For Ba3Nb2PbO9 (P6_3/mmc), I searched for the biaxial strain in the (0001) plane that gives a volume per atom of 16.54 Å³, within 0.02 Å³. The runs used PBEsol in Quantum ESPRESSO 7.5. At the moment the only settings I can compute are -1, -0.5, 0, +0.5 and +1 %.

I started at +0.5 %. That gives 16.64 Å³.
Right now the value is too high. Since stretching a crystal usually gives it more volume, I moved to -0.5 %. The value there is 16.45 Å³.
A linear estimate through the last two runs points to about -0.03 %. 0 % is the nearest setting available, and it gives 16.54 Å³.
That is close enough to the target of 16.54 Å³, and I stopped there.